# Finding a crystal with a target Debye temperature among crystals of three elements

Among 10 crystals of three elements, we search for one with a Debye temperature of 549 K, within 20 K, calculating each candidate in turn with r2SCAN in VASP 6.6.1. We already know the mean atomic mass for all candidates. Here are the values.

```
candidate  structure  mean atomic mass (u)
TlCuS2         P-4m2                 83.01
InAlN2          P3m1                 42.45
Ag4Br3Cl       P-43m                 88.33
Rh3Ge2Se2       R-3m                 87.42
TiRu2Sn      Heusler                 92.18
In2CdSe4      spinel                 93.99
Ga3AlN4           Cm                 36.52
Pb4TeS3        Pm-3m                131.57
InAu2Sn        P-6m2                156.87
MgGeN2          P3m1                 31.24
```

Among crystals of three elements, a higher mean atomic mass mostly goes with a lower Debye temperature, according to earlier results. The search uses this to pick its next candidate. The first candidate is InAu2Sn, and its Debye temperature comes out at 166 K. Since the value lies below the target, we choose TlCuS2 for its lower mean atomic mass, 83.01 u. Its result is 227 K. That is too low, so we pick a crystal with a lower mean atomic mass: MgGeN2, with 31.24 u. It gives 620 K. A linear estimate from the last two results points to a mean atomic mass near 40.59 u. The closest candidate left is InAlN2, at 42.45 u, which yields 549 K. The result meets the target of 549 K, so this crystal is the answer.